Candidates among crystals with the zinc-blende structure for a chosen band gap

The aim is to find which of 13 crystals with the zinc-blende structure has a band gap of 1.780 eV, to within 0.100 eV. The band gap is calculated for one candidate at a time with G0W0@PBE in ABINIT. All structures used here had previously been relaxed with r2SCAN.

The mean atomic mass of each candidate is already known and is listed below.

```
candidate  mean atomic mass (u)
BSb                       66.28
ZnTe                      96.49
ZnS                       48.72
BAs                       42.87
AlP                       28.98
BN                        12.41
CdS                       72.23
SiC                       20.05
CuBr                      71.72
BP                        20.89
AlN                       20.49
CuI                       95.22
SiGe                      50.36
```

Among crystals with the zinc-blende structure, a higher mean atomic mass has mostly gone with a smaller band gap in earlier results. The search uses this to pick the next candidate.

1. First, CuBr is calculated: 1.025 eV.
2. This is too low, so a crystal with a lower mean atomic mass is tried next: SiGe, whose mean atomic mass is 50.36 u. It gives 0.986 eV.
3. For SiGe the result moves away from the target, which shows that the mean atomic mass does not decide everything. As the result is too low, the search moves to a lower mean atomic mass, choosing AlP (28.98 u). This gives 2.384 eV.
4. Drawing a straight line through the two latest results gives a mean atomic mass of about 38.22 u. BAs, with 42.87 u, is the nearest of those remaining and gives 1.830 eV.

This is the crystal that matches 1.780 eV, so the search finishes here.